## What pressure gives KNaAl2Ge2 (P4mm) the wanted change in volume per atom

I search for the pressure that gives KNaAl2Ge2 (P4mm) a change in volume per atom of -8.1 % (tolerance 0.8 %), calculating with PET-OMAD-S in UPET 0.3.1. Runs are possible at 2, 4, 6 and 8 GPa only, so I have to work with those points.

At 2 GPa the first run gives -6.6 %. Result of the first run too high, and that run used the extreme setting at its end of the range. So I can only move one way. 6 GPa gives -14.1 %. The target is bracketed by 2 GPa and 6 GPa. Next run at 4 GPa: -10.8 %. Search finished with no setting inside the tolerance. 2 GPa and 4 GPa sit next to each other and their results enclose -8.1 %. The better of the two is 2 GPa, giving -6.6 %. A straight line through both results crosses -8.1 % at about 2.7 GPa.